## Finding the thickness of a film with (001) faces that gives Pd (fcc) a chosen mean nearest-neighbour distance

We want the mean nearest-neighbour distance of Pd (fcc) to come to 2.7267 Å, give or take 0.0007 Å, by changing the thickness of a film with (001) faces. Each run is a calculation with MEAM in LAMMPS. Only the following settings are available for runs: 5.8, 9.7, 13.6 and 17.4 Å.

The first run, at 13.6 Å, gives 2.7334 Å. This is too high, and one run cannot tell us which way to go. A second run at 5.8 Å gives 2.7238 Å.

We now know the target lies between 5.8 Å and 13.6 Å. So we choose 9.7 Å and obtain 2.7270 Å. With 2.7270 Å at 9.7 Å, the target is met. In total we needed three runs.